Our target is a formation energy of -1.7193 eV/atom, within 0.0800 eV/atom, among 11 crystals of four elements. Candidates are calculated one at a time with PBEsol in Quantum ESPRESSO.

For reference, the table below lists the mean nearest-neighbour distance of each candidate, taken from earlier calculations.

```
candidate,mean nearest-neighbour distance (Å)
RbGeI2Br (Cm),2.87
SnPbTeSe (Pmm2),2.99
La3YAl4O12 (Im-3m),2.03
Ti2TaSi4Ge2 (C222),2.56
ZrHfGe2O8 (Amm2),1.95
Zr6SiSnB (P-62c),2.73
Ta2NbV3N6 (P-6),1.97
Hf2SnPb3O9 (P4mm),2.14
Ti2BrNF2 (Pmmm),2.09
ZnAu2GeS4 (I-42m),2.33
NaSr2ClO6 (Fm-3m),1.94
```

In earlier results for crystals of four elements, candidates with a larger mean nearest-neighbour distance mostly also had a higher formation energy, so we let the mean nearest-neighbour distance steer the search.

Calculating ZnAu2GeS4 first, we find a formation energy of -0.2331 eV/atom. Since the value is too high, the next candidate should have a smaller mean nearest-neighbour distance. We chose ZrHfGe2O8, with 1.95 Å, and found -2.4261 eV/atom. A straight line through the last two results puts the target at a mean nearest-neighbour distance of about 2.07 Å. Of the candidates left, Ti2BrNF2 comes nearest, with 2.09 Å, and it gives -2.2624 eV/atom. Being below the target, this calls for a candidate with a larger mean nearest-neighbour distance. Hf2SnPb3O9, at 2.14 Å, gives -2.2440 eV/atom. At this point the search ends without a match. Going by the results so far and the rule that guided the search, the crystal we are looking for should have a mean nearest-neighbour distance between 2.14 Å and 2.33 Å, yet none of the untried candidates falls in that range. The closest we came was Hf2SnPb3O9, with -2.2440 eV/atom.